## Candidates among crystals of three elements for a specified minimum direct gap

Which of 14 crystals of three elements has a minimum direct gap of 1.0 eV, within 0.1 eV? I calculate the minimum direct gap one candidate at a time with PBEsol in VASP. All calculations start from structures relaxed with LDA. Below, I list the known mean atomic mass of every candidate.

| candidate | mean atomic mass (u) |
|---|---|
| AlGa2N3 (P3m1) | 34.74 |
| Al3P3N8 (P-6) | 20.42 |
| Rb3TaO8 (I-42m) | 47.11 |
| In4SeS5 (C2) | 69.86 |
| In4AsP3 (Amm2) | 78.39 |
| SiGeO4 (Pmn2_1) | 27.45 |
| Ba2PCl (R-3m) | 85.27 |
| SrAu2Se4 (I4_1/a) | 113.92 |
| Zn3SeS2 (Cc) | 56.54 |
| RbNa5S6 (Amm2) | 32.73 |
| AgGaS2 (I-42d) | 60.43 |
| Zr3TiSe8 (Pmm2) | 79.44 |
| Ga2SbAs (P-4m2) | 84.03 |
| MgSiO3 (R-3) | 20.08 |

Among crystals of three elements, a higher mean atomic mass has mostly gone with a smaller minimum direct gap in earlier results. This guides which candidate I try next.

Starting with AlGa2N3, I obtain 2.5 eV.

Too high. I pick AgGaS2, with a higher mean atomic mass of 60.43 u, and get 0.9 eV.

It matches the target of 1.0 eV, and I stop after two runs.